Setting the pressure to reach a target median optical transition energy in Mg2C3 (Pnnm)

This section finds the pressure that gives Mg2C3 (Pnnm) a median optical transition energy of 6.140 eV, within 0.020 eV. All runs used HSE06 as implemented in VASP. Only 0, 3, 6 and 12 GPa are available as settings for the runs.

At 0 GPa, the result is 5.982 eV. Since the first run used an extreme setting and came out too low, the search could only continue in one direction. 3 GPa was next and gave 6.040 eV.

From a straight line through the last two results, the target lies at about 8.2 GPa. At 6 GPa, the closest setting, the value is 6.090 eV. The value moved toward the target but did not reach it. The next run, at 12 GPa, gives 6.179 eV. Neither 6 GPa nor 12 GPa gives a result within the tolerance, although the two settings are neighbours and the target of 6.140 eV lies between their results. The best result is 6.179 eV, for 12 GPa. A straight line through both results reaches the target at roughly 9.4 GPa.